Among 12 crystals of space group I-4, the aim is to find a crystal with a shear modulus of 18.5 GPa, within 3.0 GPa. The calculations use MACE-MPA-0 in MACE 0.3.16 and treat one candidate at a time. Earlier calculations give the following mean nearest-neighbour distance for each of the candidates.

```
candidate    mean nearest-neighbour distance (Å)
BaSrAu4O8                                  2.133
AlCdCuHgSe4                                2.506
AlPS4                                      2.105
Zn2GaPN4                                   1.803
GaAuGeTe4                                  2.676
AlGa4P5                                    2.383
HfSi2SnO8                                  1.744
TaNbAl2O8                                  1.837
ScAl2InN4                                  1.967
TiAlAgTe4                                  2.673
TiSi5N8                                    1.760
ZrHfGe2O8                                  1.856
```

Since earlier results for crystals of space group I-4 show that those with a larger mean nearest-neighbour distance mostly have a lower shear modulus, the mean nearest-neighbour distance of each candidate offered a guide to where its shear modulus would lie.

The first result is that of TaNbAl2O8: 55.7 GPa. This is above the target, and BaSrAu4O8 is chosen next for its larger mean nearest-neighbour distance of 2.133 Å. It yields 35.5 GPa. According to a straight line through the last two results, a mean nearest-neighbour distance of about 2.382 Å should meet the target. The closest of the remaining crystals is AlGa4P5, with 2.383 Å, which gives 41.8 GPa. For AlGa4P5, the value moved away from the target. The mean nearest-neighbour distance is evidently not the only factor, and the search continues. With the value too high, a candidate with a larger mean nearest-neighbour distance follows. TiAlAgTe4, whose mean nearest-neighbour distance is 2.673 Å, gives 7.0 GPa. A straight line through the last two results puts the target at a mean nearest-neighbour distance of about 2.577 Å. Of the candidates left, AlCdCuHgSe4 comes nearest (2.506 Å), and it gives 17.5 GPa. This matches the target of 18.5 GPa, so the search stops with this crystal.